Biaxial strain in the (10-10) plane required for a given density of ZnGeO3 (R3c)

For ZnGeO3 (R3c), the biaxial strain in the (10-10) plane is adjusted until the calculated density lies within 0.02 g/cm³ of 6.21 g/cm³. All runs use PBE in GPAW 26.7.0. Only the settings -2, -1, 0, +1 and +2 % can be computed.

The search begins at +1 %, where the value obtained is 6.14 g/cm³.

Present result: too low. Relevant relation: stretching a crystal usually lowers its density. Next setting: -1 %. Result at -1 %: 6.30 g/cm³.

The linear estimate based on the last two runs is +0.1 %. At 0 %, the nearest setting available, the result is 6.22 g/cm³.

The value at 0 %, 6.22 g/cm³, satisfies the target of 6.21 g/cm³.

Every run from the preceding description appears in the table below, in sequence.

| strain (%) | density (g/cm³) |
|---|---|
| 1 | 6.14 |
| -1 | 6.30 |
| 0 | 6.22 |